For TiO2 (I4_1/amd), the pressure is sought at which its band gap comes to 2.45 eV, within 0.01 eV, by means of PBEsol+U calculations performed with Quantum ESPRESSO 7.5. Calculations are available only at 0, 4, 8 and 12 GPa, so the answer can be given only in terms of these settings.

The first setting tried is 0 GPa, which gives 2.50 eV.

With the first run at one end of the range producing a value that was too high, only settings lying on one side were left to examine. Of these, 4 GPa came next, and the result was 2.48 eV.

The direction was right but the step was too small, so the search moves on to 8 GPa, where the result is 2.45 eV.

This falls within the tolerance around the target of 2.45 eV, so the search closes after three runs.